Which of the 15 crystals that contain titanium has a mean nearest-neighbour distance of 2.60 Å, to within 0.03 Å? The mean nearest-neighbour distance is calculated for one candidate at a time with r2SCAN in VASP 6.6.1.

The table below gives the known mean atomic mass of every candidate.

\begin{tabular}{lrr}
\hline
candidate & structure & mean atomic mass (u) \\
\hline
Ti4Al7Rh & Pmmm & 40.27 \\
TiGeO4 & P2\_1/c & 30.75 \\
Ba2CaTi3O9 & P-3m1 & 40.16 \\
TiO2 & fluorite & 26.62 \\
Ti3Sn & P6\_3/mmc & 65.58 \\
TiTaVC3 & Imm2 & 52.63 \\
BaTiS3 & P4mm & 56.28 \\
TiNi3 & P6\_3/mmc & 55.99 \\
TiFeO3 & R3c & 30.34 \\
HfTi2NbSi8 & Pm & 49.32 \\
TiTaVGe3 & Imm2 & 82.94 \\
TiWO5 & C2 & 44.53 \\
Ca2TiSnO6 & Pmm2 & 34.27 \\
Ca3HfTi2O9 & P-3m1 & 35.90 \\
BaSc2TiO6 & R32 & 37.11 \\
\hline
\end{tabular}

The choice of candidate is guided by earlier results for crystals that contain titanium: in these, the mean atomic mass and mean nearest-neighbour distance mostly rise together, so a higher mean atomic mass points to a larger mean nearest-neighbour distance. First, TiFeO3 is calculated, giving 1.93 Å. As the value falls short of the target, a crystal with a higher mean atomic mass is chosen next. This is BaTiS3, at 56.28 u, and the result is 2.54 Å. Since the value is too low, Ti3Sn is tried next because of its higher mean atomic mass of 65.58 u. Its result is 2.92 Å. The search ends here without a match. On the basis of the results so far and the rule guiding the search, the wanted crystal should have a mean atomic mass between 56.28 u and 65.58 u, but none of the candidates not yet calculated falls in that range. The closest result was that of BaTiS3, at 2.54 Å.